# Finding which of the films that contain zinc reach a wanted ionisation energy

Here 12 films that contain zinc are screened for an ionisation energy of 5.802 eV, within 0.080 eV. The ionisation energy of each candidate is computed separately with LDA in SIESTA. The structures were not relaxed at the level used here. They were relaxed beforehand with PBEsol. Earlier calculations provide the band gap of the candidates. The following table summarises them.

```
candidate          crystal structure    film  band gap (eV)
Mg3Zn2O5(100)                   C2/m  17.3 Å          0.315
MgZnO2(001)                 I4_1/amd   6.4 Å          1.535
ZnTe(10-10)                   P6_3mc   7.4 Å          1.528
ZnWO4(001)                      P2/c   7.4 Å          2.023
Zn5Se2S3(11-20)                  R3m   7.7 Å          2.675
MnZnCdTe3(010)                  Imm2   4.4 Å          0.541
Mg5ZnO6(010)                    Cmmm  12.7 Å          2.717
ZnGeP2(110)                    I-42d   7.7 Å          0.577
ZnCdSe2(010)                      Cm   8.3 Å          1.852
Mg2Zn3CdO6(10-10)               P31m   5.0 Å          1.931
MgZn2CdO4(11-20)                P3m1   8.3 Å          1.235
ZrZnO3(11-20)                    R3c   5.3 Å          3.039
```

Earlier results for films that contain zinc point to a relation between band gap and ionisation energy. A larger band gap mostly comes with a higher ionisation energy. The search is guided by this relation.

The first candidate is ZnWO4(001). Its ionisation energy comes out as 7.697 eV. The result is above the target. The next candidate, Mg3Zn2O5(100), has a smaller band gap of 0.315 eV and gives 4.251 eV. Line through the last two results: band gap ≈ 1.084 eV. Nearest candidate left is MgZn2CdO4(11-20) at 1.235 eV. It gives 5.732 eV. The target was 5.802 eV, and this result lies within the tolerance. This crystal is therefore the one that was sought.